### On the pressure required for a given lattice parameter c of In5Bi3 (I4/mcm)

The aim is to find the pressure at which the lattice parameter c of In5Bi3 (I4/mcm) equals 13.52 Å, within a tolerance of 0.04 Å. The calculations use PBE in VASP. The set of settings at which calculations were possible is limited to 0, 1, 2 and 4 GPa.

The first calculation, at 1 GPa, gives 13.22 Å. Given that the present result is too low, and given that pressure usually shortens the lattice parameters, the appropriate next setting is 0 GPa. It gives 13.50 Å. This value meets the target of 13.52 Å within the tolerance, so no further runs are required.